I searched 10 crystals that contain gallium for a band gap of 3.67 eV within 0.10 eV. The band gap of each candidate was computed individually with r2SCAN in VASP. Earlier calculations provide the following values of the mean nearest-neighbour distance for the candidates.

| candidate | structure | mean nearest-neighbour distance (Å) |
|---|---|---|
| AlGaO3 | R-3c | 1.843 |
| GaAgHg2S4 | I-42m | 2.393 |
| Ga2HgS4 | Aem2 | 2.303 |
| GaAlN2 | Pmc2_1 | 1.902 |
| GaInB2As4 | P4/mmm | 2.490 |
| Nb2GaInO8 | P2 | 1.935 |
| Zr10AlGaSi6 | P-31m | 2.755 |
| LiGaO2 | Pna2_1 | 1.880 |
| Mg2AlGaAu4 | P-3m1 | 2.698 |
| AlGaInAs3 | Imm2 | 2.493 |

The choice was guided by earlier results for crystals that contain gallium, in which a larger mean nearest-neighbour distance mostly came with a smaller band gap.

A first calculation for GaAgHg2S4 gave 0.52 eV. With the result too low, a smaller mean nearest-neighbour distance was called for, and AlGaO3 (1.843 Å) came next, giving 3.74 eV. Its value matches the target of 3.67 eV within the tolerance, so this is the crystal I was looking for.